### Screening of crystals of space group P4/mmm by density of states near the Fermi level

A crystal with a density of states near the Fermi level of 0.18 states/eV per atom, to within 0.02 states/eV per atom, is to be found among 9 crystals of space group P4/mmm. Each candidate is calculated in turn with r2SCAN in the unnamed plane-wave code. Listed below, for each candidate, is the mean nearest-neighbour distance as obtained in earlier calculations.

| candidate | mean nearest-neighbour distance (Å) |
|---|---|
| NbRh | 2.79 |
| Ti5Cu3 | 2.69 |
| CaCuO2 | 2.06 |
| Zr3TiN4 | 2.20 |
| Al3NiRu2 | 2.54 |
| Rb4Cd2CS2 | 2.96 |
| TaWGe4 | 2.72 |
| ZrAlCN | 2.22 |
| Al5Co4Ru | 2.47 |

In the earlier results for crystals of space group P4/mmm, the density of states near the Fermi level was mostly higher for crystals whose mean nearest-neighbour distance is larger. This trend guided the order in which candidates were examined. For the first candidate, TaWGe4, a value of 0.26 states/eV per atom is found. A crystal with a smaller mean nearest-neighbour distance is required, as the last value is too high. Ti5Cu3, whose mean nearest-neighbour distance is 2.69 Å, yields 0.78 states/eV per atom. Against expectation, Ti5Cu3 gives a value further from the target. The mean nearest-neighbour distance thus does not account for everything, and further candidates are calculated. Since the value is too high, a candidate with a smaller mean nearest-neighbour distance is chosen. Zr3TiN4 (2.20 Å) gives 0.36 states/eV per atom. The last value lies above the target. Moving to a smaller mean nearest-neighbour distance, CaCuO2 (2.06 Å) is calculated, and 0.17 states/eV per atom is obtained. The target 0.18 states/eV per atom is thereby met, so this crystal was taken as the one looked for.